# Screening of crystals that contain bismuth for a target elastic constant C11

From 11 crystals that contain bismuth, a crystal with an elastic constant C11 of 124 GPa, within 8 GPa, was sought. Each candidate was calculated individually with SevenNet-0 in SevenNet 0.13.0.

Values of the mean nearest-neighbour distance from earlier calculations are given for all candidates in the table that follows.

```
candidate    structure  mean nearest-neighbour distance (Å)
SrVBi2          I4/mmm                               3.1032
AgAu2Bi          F-43m                               3.0145
La2PdPtBi2         R3m                               2.9951
Mn2NiCuBiSb      P-4m2                               2.6207
Y2ScBiO6            R3                               2.1954
Na6BiP           P-6m2                               2.9857
ScRuBi2O6           R3                               2.1260
NaYBi           I4/mmm                               3.2298
Sc2InBiN4       P4/mmm                               2.3599
Ba2NbBiO6       P4/mmm                               2.2788
Na6BiAs          P-6m2                               3.0440
```

Candidates were selected using the trend found earlier for crystals that contain bismuth: a larger mean nearest-neighbour distance mostly came with a lower elastic constant C11.

For SrVBi2, the first crystal calculated, the result was 62 GPa. The next candidate, Na6BiP, was chosen for its smaller mean nearest-neighbour distance of 2.9857 Å, because the previous value was too low. It gave 27 GPa. The rule of thumb failed for Na6BiP, whose result lay further from the target. The mean nearest-neighbour distance alone was therefore not decisive, and the search went on. Since the value fell short of the target, the next candidate had a smaller mean nearest-neighbour distance. This was Mn2NiCuBiSb (2.6207 Å), which gave 120 GPa. With this result, the crystal that was looked for had been found.